The task here is to find, among 12 crystals that contain niobium, a crystal whose shear modulus is 99.3 GPa within 6.0 GPa. Each candidate is calculated in turn with PET-OMAD-S in UPET.

For each candidate, the volume per atom is already known from earlier calculations, and we list it below.

<table>
<tr><th>candidate</th><th>structure</th><th>volume per atom (Å³)</th></tr>
<tr><td>Li2TaNbO6</td><td>R-3</td><td>10.566</td></tr>
<tr><td>Ta3Nb3P4N2</td><td>C2</td><td>13.985</td></tr>
<tr><td>NbPt</td><td>Pmma</td><td>15.912</td></tr>
<tr><td>NbVC2</td><td>P4/mmm</td><td>10.010</td></tr>
<tr><td>Nb2BiPS4</td><td>P-3m1</td><td>19.477</td></tr>
<tr><td>Ti2TaNbRu4</td><td>P4/mmm</td><td>14.849</td></tr>
<tr><td>TaNb5N6</td><td>P-62m</td><td>10.446</td></tr>
<tr><td>LiNbS2</td><td>P6_3/mmc</td><td>15.375</td></tr>
<tr><td>Nb6WAs5C2</td><td>P3m1</td><td>15.102</td></tr>
<tr><td>Li2TaNbSe6</td><td>R-3</td><td>20.762</td></tr>
<tr><td>ZrNbB4</td><td>P6/mmm</td><td>9.537</td></tr>
<tr><td>Nb4VC5</td><td>R-3m</td><td>10.568</td></tr>
</table>

To guide the choice, we rely on earlier results for crystals that contain niobium: in these, a larger volume per atom is mostly found together with a lower shear modulus.

Our first calculation is for Nb6WAs5C2, and the result is 109.8 GPa. Since the value is too high, we choose NbPt, which has a larger volume per atom of 15.912 Å³. The calculation yields 99.7 GPa. This crystal therefore meets the target of 99.3 GPa within the tolerance, and the search ends after two runs.